At which pressure does the maximum zone-centre phonon frequency without LO shift of ZnO (zinc blende) come to 414.1 cm⁻¹? The tolerance is 4.0 cm⁻¹. To answer this, I ran PBEsol calculations in VASP. The calculations can only be done at 0, 2, 4 and 8 GPa.

I started at 0 GPa. This gives 384.6 cm⁻¹. The first result, taken at the outermost setting, was under the target. The search can only move one way from there, so 4 GPa followed, giving 406.5 cm⁻¹. The result is closer to the target, but not close enough. I continued in the same direction to 8 GPa. There the result is 425.3 cm⁻¹. The target of 414.1 cm⁻¹ cannot be met with the available settings. It lies between the results of the neighbours 4 GPa and 8 GPa. Both results are outside the tolerance. The nearest is 4 GPa, at 406.5 cm⁻¹. The target would be reached at about 5.6 GPa on a straight line between them.